Locating a given volume per atom among crystals of space group I4/mmm that contain selenium

The question addressed was which of 12 crystals of space group I4/mmm that contain selenium would have a volume per atom of 22.8 Å³ with a tolerance of 0.3 Å³. Calculations with PET-OMAD-S in UPET 0.3.1 were performed on one candidate at a time. The candidates are listed below together with their mean atomic mass, which was known in advance.

| candidate | mean atomic mass (u) |
|---|---|
| SnPb4Se5 | 134 |
| ZnPb3Se2S2 | 114 |
| AgTeSe2 | 98 |
| Cd2SnSe3 | 97 |
| MgGe2SeS2 | 52 |
| Sn2Pb2Se3S | 115 |
| Pb4Se3S | 137 |
| AgTe2Se | 111 |
| Sn3Te2Se | 115 |
| BaCu2Se2 | 84 |
| Ge5Te4Se | 95 |
| MgSn2SeS2 | 67 |

For crystals of space group I4/mmm that contain selenium, previous results indicated that the mean atomic mass and the volume per atom mostly rose together, those with a higher mean atomic mass having a larger volume per atom. This informed the selection.

For Sn3Te2Se, the first candidate, the calculated volume per atom was 29.5 Å³.

To lower the result, a candidate with a lower mean atomic mass was selected, namely MgGe2SeS2 (52 u). It gave 19.5 Å³.

A straight line through the last two results put the target at a mean atomic mass of about 73 u. Of the candidates left, MgSn2SeS2 came nearest, at 67 u, and it gave 22.8 Å³.

The value agreed with the target of 22.8 Å³, so this crystal was taken as the one sought.